**Search among sheets that contain phosphorus for a given band gap**

The question is which of 13 sheets that contain phosphorus has a band gap of 0.431 eV, within 0.070 eV. The band gap is calculated with PBE in GPAW 26.7.0, one candidate after the other.

For each candidate, the mean nearest-neighbour distance is known from earlier calculations. The table shows these values.

| candidate | mean nearest-neighbour distance (Å) |
|---|---|
| ZrTiPTe2 | 2.6669 |
| SiGe5P6 | 2.3465 |
| WPBr | 2.5226 |
| CrPS4 | 2.1206 |
| GeP | 2.3685 |
| CrPO4 | 1.6430 |
| TiSnPTe2 | 2.7126 |
| MnPTe3 | 2.5233 |
| AgBiP2Te6 | 2.5517 |
| TaNbIn2P4I4 | 2.6280 |
| ZnNiPCl | 2.2779 |
| AlP | 2.2769 |
| NbInP2Br2 | 2.5436 |

The choice follows a trend seen in earlier results for sheets that contain phosphorus. When the mean nearest-neighbour distance is larger, the band gap is mostly smaller.

We start with TiSnPTe2. It gives 0.000 eV. Too low. We pick a candidate with a smaller mean nearest-neighbour distance, NbInP2Br2 (2.5436 Å). The result is 0.450 eV. This crystal meets the target of 0.431 eV. The search ends here.